The question: which of 12 crystals of space group I-4m2 has a density of 6.55 g/cm³, within 0.20 g/cm³? The density is calculated with PBE in VASP 6.6.1, for one candidate at a time.

For each candidate we already have the mean atomic mass:

| candidate | mean atomic mass (u) |
|---|---|
| ZnCd2Te3 | 112.17 |
| Ca8H | 35.74 |
| Cd2HgTe3 | 134.70 |
| Mg3Cd2Te5 | 93.57 |
| Be3S5 | 23.42 |
| HfC | 95.25 |
| MgCd2S3 | 57.55 |
| Sc2Br | 56.61 |
| Ga3Sb2As | 87.94 |
| InAs | 94.87 |
| GaSb | 95.74 |
| Zn2BeSe3 | 62.78 |

Earlier results for crystals of space group I-4m2 show a pattern. Those with a higher mean atomic mass mostly have a higher density. This guides our choice.

First up is Sc2Br, with a result of 3.17 g/cm³.

That is too low. So we pick a crystal with a higher mean atomic mass: GaSb, whose mean atomic mass is 95.74 u. It gives 6.57 g/cm³.

GaSb meets the target with 6.57 g/cm³. The search took two runs.